We determine the thickness of a film with (100) faces at which the band gap of NaAg2SbS4 (I-42m) reaches 0.86 eV to within 0.02 eV, using LDA calculations in VASP 6.6.1. The settings considered here are limited to 6.1, 9.1, 12.1 and 15.2 Å.

The first calculation, at 12.1 Å, gives 0.98 eV. The value is too high. Since one run alone does not show which way to proceed, a further run is made at 15.2 Å, which yields 0.85 eV. As this matches 0.86 eV within the tolerance, the procedure is complete after two runs.